## A search over pressure for a chosen effective hole mass of Ga2CdS4 (I-4)

Calculations with PBEsol in VASP were used to determine at which pressure the effective hole mass of Ga2CdS4 (I-4) came to 0.43 mₑ, within 0.01 mₑ. Only the settings 0, 1.5, 3 and 6 GPa were available for the runs.

The search began at 0 GPa, which gave 0.47 mₑ. At the outermost setting the value was too high. This left the settings on one side only, and of these 1.5 GPa was taken next. It gave 0.43 mₑ. The result lay within the tolerance of the target, so the search for 0.43 mₑ was complete after two runs.